The aim is to find the number of layers at which NbSe2 (P-6m2) has a mean nearest-neighbour distance of 2.5987 Å, within 0.0004 Å. Method: PBE+D3(BJ) in GPAW. Runs are possible only at the following settings: 1, 2, 3 and 5 layers.

A run at 2 layers yields 2.5919 Å.

The result is too low, and a single run cannot tell which way to move. At 1 layer it is 2.5987 Å. This meets the target of 2.5987 Å within the tolerance, and the search ends after two runs.